**Searching crystals that contain arsenic for a target density**

Which of 8 crystals that contain arsenic has a density of 7.9 g/cm³, within 0.1 g/cm³? The density is calculated with PBEsol in VASP, one candidate at a time. The table gives the mean atomic mass, already known, for every candidate.

```
candidate	structure	mean atomic mass (u)
Li5HfAs2N	P4/mmm	42
Ag2AuAsCl6	Fm-3m	70
GaIn4BAs3P3	Cm	71
BaHgAs	P6_3/mmc	138
Al3InAsP3	Amm2	45
MoAs	NiAs type	85
Li2InAs	P4/mmm	51
Al2In2AsN3	Pm	50
```

For crystals that contain arsenic, earlier results show that the density is mostly higher when the mean atomic mass is higher, so the next candidate is chosen with that in mind.

1. The first calculation, for GaIn4BAs3P3, gives 5.2 g/cm³.
2. Since the value is too low, BaHgAs follows, with its higher mean atomic mass of 138 u. The result is 7.9 g/cm³.

This crystal is the one that was looked for, so the search ends here.